A target maximum zone-centre phonon frequency without LO shift among crystals that contain silver

The search covers 12 crystals that contain silver and looks for a maximum zone-centre phonon frequency without LO shift of 432.16 cm⁻¹, allowing 10.00 cm⁻¹. Candidates are calculated singly with LDA, using CP2K.

The table below gives the mean atomic mass of each candidate, which is available before the search begins.

```
candidate    structure  mean atomic mass (u)
InAgAsCl          P3m1                 83.27
Cu2AgSn          P-6m2                 88.42
InAgSe2           P3m1                 95.16
InAgSe2          P-4m2                 95.16
AgSbI4            P3m1                122.87
AgBiAsI            R3m                129.67
AlAgSeS     I2_12_12_1                 61.47
YInAg2Se4          I-4                 91.92
ZnCuAgSnS4         I-4                 60.47
YInAg2S4           I-4                 68.46
Ag3Hg       Cu3Au type                131.05
GaAgO2            R-3m                 52.40
```

Among crystals that contain silver, earlier results show that those with a higher mean atomic mass mostly have a lower maximum zone-centre phonon frequency without LO shift. This guides the choice of the next candidate.

For InAgSe2 (P3m1), the first crystal calculated, the maximum zone-centre phonon frequency without LO shift is 221.58 cm⁻¹. The result falls short of the target, so the search moves to GaAgO2, whose mean atomic mass of 52.40 u is lower. It gives 674.96 cm⁻¹. Drawing a straight line through the two most recent results places the target near a mean atomic mass of 75.30 u. The nearest remaining crystal is YInAg2S4, at 68.46 u, which yields 325.81 cm⁻¹. From the last two points, a linear estimate suggests a mean atomic mass of roughly 63.57 u. The candidate nearest to this is AlAgSeS, with 61.47 u, and its result is 427.88 cm⁻¹. This crystal is therefore the one the search was looking for, and the search ends after four runs.